The density of WMo6 (Fmmm) is to reach 11.281 g/cm³, within 0.010 g/cm³, by choice of the biaxial strain in the (001) plane. Runs use PET-OMat-S in UPET 0.3.1. The settings open to calculation are 0, +0.75, +1.5 and +2.25 %, and no others.

The first run, at +1.5 %, gives 11.184 g/cm³.

So far the result is too low, and because stretching a crystal usually lowers its density, the search moves to +0.75 %: 11.276 g/cm³.

This is within the tolerance. The search is complete after two runs.